### The transverse speed of sound across crystals that contain barium and how to locate a target value

The task is to find, among 12 crystals that contain barium, one whose transverse speed of sound is 1.80 km/s to within 0.08 km/s. Each candidate is calculated in turn with PBEsol in VASP.

Earlier calculations provide the mean nearest-neighbour distance for all candidates, listed here.

```json
[
  {"candidate": "Ba6AsPN2 (Fm-3m)", "mean nearest-neighbour distance (Å)": 2.885},
  {"candidate": "BaPb3Se4 (Pm-3m)", "mean nearest-neighbour distance (Å)": 3.114},
  {"candidate": "BaSrScTaO6 (F-43m)", "mean nearest-neighbour distance (Å)": 2.177},
  {"candidate": "BaFe2As2 (I4/mmm)", "mean nearest-neighbour distance (Å)": 2.506},
  {"candidate": "BaSr3F8 (Pm-3m)", "mean nearest-neighbour distance (Å)": 2.524},
  {"candidate": "Ba3GeO (Pm-3m)", "mean nearest-neighbour distance (Å)": 2.871},
  {"candidate": "BaSrNbAlO6 (F-43m)", "mean nearest-neighbour distance (Å)": 2.110},
  {"candidate": "Ba2HfTiO6 (P4/mmm)", "mean nearest-neighbour distance (Å)": 2.176},
  {"candidate": "Ba2WTeO8 (I-4)", "mean nearest-neighbour distance (Å)": 1.967},
  {"candidate": "BaF2 (fluorite)", "mean nearest-neighbour distance (Å)": 2.675},
  {"candidate": "BaPb3F8 (Pm-3m)", "mean nearest-neighbour distance (Å)": 2.567},
  {"candidate": "BaCaSn2O6 (Fm-3m)", "mean nearest-neighbour distance (Å)": 2.207}
]
```

Earlier results for crystals that contain barium suggest a trend: a larger mean nearest-neighbour distance usually comes with a lower transverse speed of sound. The choice of candidates follows this trend.

The search starts at Ba2HfTiO6, and the transverse speed of sound we obtain is 3.89 km/s. Too high. We therefore choose BaPb3Se4, with a larger mean nearest-neighbour distance of 3.114 Å, and obtain 1.83 km/s. This crystal is the one we were looking for, since its result lies within the tolerance of the target.